# Screening crystals of space group Cmmm that contain nickel for a target maximum atomic spin moment

To find a crystal among 12 crystals of space group Cmmm that contain nickel with a maximum atomic spin moment of 2.90 μB (within 0.07 μB), candidates were calculated one after another at the PBEsol level using FLEUR MaX-R8.1.

Earlier calculations provide the density of states near the Fermi level for every candidate, as summarized below.

| candidate | DOS within 0.2 eV of the Fermi level (states/eV per atom) |
|---|---|
| Mn3Zn4Ni | 0.69 |
| Mn2NiPt | 0.62 |
| CoNiPt2 | 1.24 |
| Co2NiPt | 1.10 |
| Fe2NiPt | 0.63 |
| Fe4Co3Ni | 1.00 |
| FeNi2Pt | 1.05 |
| Co2NiRh | 1.23 |
| Mn3Ni2Pt | 0.65 |
| Fe3Ni2Pt | 0.62 |
| CoNi2Pt | 1.37 |
| CoNi3 | 1.35 |

For crystals of space group Cmmm that contain nickel, earlier results indicate that the maximum atomic spin moment is mostly smaller where the density of states near the Fermi level is higher. We use this to guide the choice. The search starts with Fe4Co3Ni, which yields a maximum atomic spin moment of 2.72 μB. Since the result falls short of the target, we moved to a lower density of states near the Fermi level and calculated Mn3Zn4Ni (0.69 states/eV per atom), obtaining 2.92 μB. As this value agrees with 2.90 μB within the tolerance, this is the crystal sought, and the search ends here.